Among 12 crystals that contain aluminium, we searched for one with a minimum direct gap of 3.5 eV, within 0.1 eV, calculating the minimum direct gap with revPBE+D3(BJ) in CP2K 2026.2 for one candidate at a time. Earlier calculations had provided the volume per atom for every candidate, as summarised in the following table.

| candidate | volume per atom (Å³) |
|---|---|
| AlInAsP (P3m1) | 23.655 |
| Al3In2As3P2 (Imm2) | 23.368 |
| Al2AsP (P3m1) | 20.966 |
| AlGa2As3 (Imm2) | 22.485 |
| Al2AsP (R3m) | 20.898 |
| LaAlO3 (cubic perovskite) | 10.799 |
| AlSb (wurtzite) | 28.471 |
| GaAlN2 (P-4m2) | 10.807 |
| Al2GaAs2P (Imm2) | 21.452 |
| Al3Ga2As5 (I-4m2) | 22.368 |
| AlInS3 (Cm) | 19.791 |
| AlCuTe2 (I-42d) | 26.627 |

Among crystals that contain aluminium, a larger volume per atom had mostly gone with a smaller minimum direct gap in earlier results, and this was used to select the next candidate.

We began with AlGa2As3, which gave 1.1 eV. The value lay below the target, and the search moved to a smaller volume per atom. The candidate LaAlO3, with a volume per atom of 10.799 Å³, gave 3.5 eV. This crystal was accordingly the one sought, and no further candidates were examined after two runs.